For Zn2SeS (Pmn2_1), the share of Zn replaced by Cd is adjusted until the calculated lattice parameter b lies within 0.03 Å of 7.20 Å. All runs use PET-OMat-S in UPET. Runs can be performed at 0, 25, 50, 75 and 100 %, and at no other setting.

The first run, at 25 %, gives 6.99 Å. Since the result lies below the target and one run fixes no direction, a further run is made at 0 %. It yields 6.85 Å. The last step having gone the wrong way, the next run is placed on the other side, at 50 %, where the result is 7.18 Å. The result lies within the tolerance, so the search ends here.